# Ga5As4P (R3m): solving for the biaxial strain in the (0001) plane that yields a given density

This search looks for the biaxial strain in the (0001) plane that brings the density of Ga5As4P (R3m) to 4.779 g/cm³ within 0.006 g/cm³, using UPET with PET-OMat-S. Calculations are possible at 0, +0.5, +1 and +1.5 %, and at no other settings.

The first run, at 0 %, gives 4.860 g/cm³. Running +1 % next gives 4.783 g/cm³. This setting was chosen because the value was too high and stretching a crystal usually lowers its density. So +1 % is the setting we were looking for, with a value of 4.783 g/cm³, found in two runs.